The task is to find the strain along [0001] under uniaxial stress at which the minimum direct gap of AlBN2 (P3m1) reaches 5.321 eV, within 0.020 eV. We answer this with BLYP calculations in VASP. Before running these calculations, we relaxed all structures with PBEsol. Calculations are limited to this set: -1.2, 0, +1.2 and +2.4 %.

Starting at 0 %, we obtain 5.247 eV. Since the value is too low and one run gives no direction, we try +1.2 % next, which gives 5.113 eV. From the last two runs, a linear estimate puts the target at roughly -0.7 %. We run at -1.2 %, as close as we can get, and obtain 5.332 eV. With 5.332 eV at -1.2 %, we are within tolerance, so the search ends here after three runs.